The search is for a crystal among 11 crystals that contain iron whose longitudinal speed of sound is 4.277 km/s, within 0.100 km/s. Candidates are calculated one at a time with PET-OMat-S in UPET. The mean nearest-neighbour distance of every candidate is known from previous calculations and is collected in the following table.

```
candidate	structure	mean nearest-neighbour distance (Å)
GaFe3C	Pm-3m	2.02
TaFeNiPt	P4mm	2.61
BaFe2AsP	I4mm	2.46
MnFe3Co2Pt2	Pmmm	2.57
Fe3Ni	Fm-3m	2.46
Fe2Ni3	Immm	2.49
TaFe2B4	Immm	1.94
MnFe2CoB4	Pm	1.97
Fe4N	Pm-3m	2.05
FeCo4Ni4	I4/mmm	2.48
Fe2CoAu	Pmmm	2.48
```

The choice of candidates rests on earlier results for crystals that contain iron: in these, a larger mean nearest-neighbour distance usually comes with a lower longitudinal speed of sound.

1. First, Fe3Ni is calculated. Its longitudinal speed of sound comes out as 5.441 km/s.
2. To bring the value down, a crystal with a larger mean nearest-neighbour distance is needed. MnFe3Co2Pt2, with 2.57 Å, gives 4.266 km/s.

The value matches 4.277 km/s within the tolerance, so this is the crystal sought.